To find an effective electron mass of 0.117 mₑ, within 0.010 mₑ, among 9 single layers, I ran PBEsol calculations in VASP for one candidate after another.

From earlier calculations, the minimum direct gap is already available for all candidates:

```
candidate,minimum direct gap (eV)
Ge2Bi2Se5,0.7
MgSn3O4,2.7
AgSbBr4,1.3
HfO2,5.2
HfBr2,0.8
SrIBr,4.5
PbBr2,3.1
CdS,2.2
Na2SnH6O6,4.0
```

For single layers, previous results indicate that the minimum direct gap and the effective electron mass tend to rise together: where the minimum direct gap is larger, the effective electron mass is mostly larger as well. This informs the order of candidates.

The calculation for CdS, the first candidate, gives 0.498 mₑ. Since the result is above the target, I chose a crystal with a smaller minimum direct gap, namely Ge2Bi2Se5 (0.7 eV), which gave 0.114 mₑ. This crystal is therefore the one that was sought.